## Search for a target minimum direct gap among crystals that contain silicon

Out of 14 crystals that contain silicon, I wanted one whose minimum direct gap came to 1.16 eV within 0.20 eV. I ran PBE calculations in GPAW 26.7.0, one candidate after another. Before these runs, the structures had already been relaxed with PBEsol. Here is the mean atomic mass for each candidate, which was known beforehand.

```
candidate            mean atomic mass (u)
Ti2SiPb3O9 (P4/mmm)                    59
ZnSiO3 (C2/m)                          28
SiGe (P-6m2)                           50
SiO2 (I4/mmm)                          20
ZrSi3C4 (P3m1)                         28
Si2N2O (Cmc2_1)                        20
SiGe5N8 (I-4)                          36
SiGeSnN4 (Cm)                          39
TiSiO4 (I-4)                           23
Si2Ge3Sn (I-4m2)                       65
ZrSiO4 (P2_1/c)                        31
SnSiO4 (C222_1)                        35
Si3Ge5 (Pmm2)                          56
Si3Ge2Sn (Imm2)                        58
```

For crystals that contain silicon, a higher mean atomic mass had mostly gone with a smaller minimum direct gap in earlier results. I chose candidates with that in mind.

The first candidate was Si3Ge2Sn, and its minimum direct gap came out as 0.29 eV. The result fell short, so the next pick was SiGe, which has a lower mean atomic mass (50 u). That gave 0.52 eV. That was too low, so I took a crystal with a lower mean atomic mass next: SiGeSnN4, with a mean atomic mass of 39 u. It gave 1.16 eV. That was within the tolerance of the target, so this crystal was the one I was looking for.